Screening films with (110) faces for a given ionisation energy

The question was which of these 8 films with (110) faces reaches an ionisation energy of 3.7 eV, give or take 0.1 eV. I worked through them one by one with BLYP in VASP. Before these calculations I had relaxed the crystal structures with PBEsol. For each candidate, the band gap is known from calculations done before:

| candidate | crystal structure | film | band gap (eV) |
|---|---|---|---|
| Al2AsP(110) | – | 8 Å, P at the surface | 1.367 |
| AlAs(110) | – | 8 Å, As at the surface | 1.271 |
| BeSnP2(110) | I-42d | 9.5 Å | 0.565 |
| HfPtSn2Te8(110) | – | 11 Å, Hf at the surface | 0.302 |
| Ge(110) | Ia-3 | 7.4 Å, H-capped | 0.521 |
| Al2SbAs(110) | – | 8 Å, Sb at the surface | 0.646 |
| GaAlN2(110) | P4/mmm | 10.3 Å | 0.630 |
| ScPdSb(110) | half-Heusler | 4.4 Å | 0.470 |

Among films with (110) faces, a larger band gap has mostly gone with a higher ionisation energy in earlier results. I let that steer which candidate to try.

I began with GaAlN2(110) and found an ionisation energy of 4.0 eV. The result exceeded the target, and a candidate with a smaller band gap was chosen, ScPdSb(110) at 0.470 eV. This gave 3.7 eV. So this one fits, and I did not need to look further.